The aim is to find the share of Ag replaced by Li at which CdAg (CsCl type) has a lattice parameter a of 3.306 Å, within 0.001 Å. Each run is a PBEsol calculation in VASP. Runs can only be done at 0, 6.25, 12.5 and 25 %.

The first run, at 25 %, gives 3.301 Å.

The result of the first run, taken at an end of the available settings, is too low. This leaves the settings on one side only. With 12.5 %, the calculation gives 3.306 Å.

This result is close enough to the target, so no further run is needed.